I want to find which of 12 crystals of space group Immm has a density of 5.8 g/cm³, within 0.4 g/cm³. I calculate the density one candidate at a time with PBEsol in VASP 6.6.1.

I already have the mean atomic mass for all candidates, as follows.

| candidate | mean atomic mass (u) |
|---|---|
| TiNbMo2O8 | 38 |
| NaLi2F3 | 16 |
| ZnCd2TeSe2 | 96 |
| TaNb2P3 | 77 |
| Nb2CoSi2 | 60 |
| TiNb2C3 | 45 |
| Lu2YN3 | 80 |
| VW2N3 | 77 |
| CaMg3H8 | 10 |
| CoIr2 | 148 |
| Ta2Nb3C5 | 70 |
| Sr2PdSe3 | 86 |

I rely on a trend seen in earlier results for crystals of space group Immm: those with a higher mean atomic mass mostly have a higher density. The first candidate is Nb2CoSi2, and its density comes out as 7.2 g/cm³. That is too high, so I take a crystal with a lower mean atomic mass: TiNbMo2O8, with 38 u. It gives 5.8 g/cm³. So this is the one, found after two runs.